The task is to find which of 10 films that contain palladium has a maximum atomic spin moment of 1.901 μB, give or take 0.090 μB. Each candidate is calculated in turn with PBEsol, using GPAW 26.7.0.

Previous calculations have established the density of states near the Fermi level of every candidate. These values are collected in the following table.

| candidate | crystal structure | film | DOS within 0.2 eV of the Fermi level (states/eV per atom) |
|---|---|---|---|
| Co2PdPt(001) | – | 9 Å, Pt at the surface | 1.181 |
| CoPd(100) | Pmmn | 6.6 Å | 1.099 |
| Ni2Pd3(111) | – | 11 Å, Ni at the surface | 1.871 |
| Co4Ni2Pd3(001) | – | 12 Å, Ni at the surface | 1.390 |
| Co5Pd(110) | P4/mmm | 3.6 Å | 1.125 |
| Fe2PdPt(110) | Pmmm | 6.5 Å | 0.865 |
| NiPdPt3(100) | – | 8 Å, Ni at the surface | 1.753 |
| SrFePdGe2(100) | I-4m2 | 4.2 Å | 0.812 |
| FePd3(111) | Cu3Au type | 6.6 Å | 0.923 |
| Ni2CuPd(001) | – | 9 Å, Cu at the surface | 1.455 |

In earlier results for films that contain palladium, the density of states near the Fermi level and the maximum atomic spin moment have mostly moved in opposite directions, so that a higher density of states near the Fermi level meant a smaller maximum atomic spin moment. The search follows this trend.

The first candidate is FePd3(111), whose maximum atomic spin moment comes out at 3.241 μB.

The last result lies above the target, which calls for a higher density of states near the Fermi level. The candidate Ni2CuPd(001), at 1.455 states/eV per atom, yields 0.652 μB.

Joining the last two results with a straight line points to a density of states near the Fermi level near 1.198 states/eV per atom. The closest remaining candidate is Co2PdPt(001), at 1.181 states/eV per atom, which yields 1.954 μB.

The target of 1.901 μB has now been reached closely enough, and this crystal ends the search after three runs.